### Finding the pressure at which TiAlMoC (P-3m1) reaches a target volume per atom

Finding the pressure at which the volume per atom of TiAlMoC (P-3m1) is 13.474 Å³, within 0.020 Å³, took several r2SCAN calculations in the unnamed code, which I describe below. I should add that I can only run the calculations at 0, 2, 4 and 6 GPa and at nothing in between.

The first run, at 6 GPa, gave 13.045 Å³.

The value so far was too low, and since pressure lowers the volume per atom, the next setting had to lie on the side that corrects this. I chose 2 GPa, which gave 13.328 Å³.

A straight line through the last two runs reaches the target at about -0.1 GPa, and the nearest setting available is 0 GPa, which gave 13.484 Å³.

Since this lies within the tolerance, the search was complete after three runs.